Selection of a crystal with a required band gap from crystals that contain zinc

Which of 12 crystals that contain zinc has a band gap of 2.14 eV, to within 0.10 eV? Candidates are calculated one after another with LDA (VWN) in FLEUR. The crystal structures had been relaxed with PBE before these calculations were performed.

The values of the mean atomic mass, known beforehand for all candidates, are given in the table below.

| candidate | structure | mean atomic mass (u) |
|---|---|---|
| Zn3Au | Cu3Au type | 98 |
| ZnBe3O4 | Amm2 | 20 |
| ZnNi | CsCl type | 62 |
| SrZnPdGe2 | I-4m2 | 81 |
| LaZnSbO | P4/nmm | 86 |
| NaZnHCl2 | Pmmm | 32 |
| Y2ZnO4 | R3m | 44 |
| Mg3ZnO4 | R-3m | 25 |
| MgZnO2 | Cmmm | 30 |
| ZnRh2O4 | spinel | 48 |
| ZnBeS2 | I-42d | 35 |
| ZnCd3Se2S2 | P3m1 | 78 |

Previous results for crystals that contain zinc suggest that the band gap is mostly smaller when the mean atomic mass is higher, and the candidates are chosen accordingly.

1. ZnCd3Se2S2 is taken as the starting candidate, and its band gap is found to be 0.47 eV.
2. With the value too low, Y2ZnO4 is chosen next for its lower mean atomic mass of 44 u. The calculation returns 2.17 eV.

This lies within the tolerance around the target of 2.14 eV, so this crystal is the one sought. The search required two runs.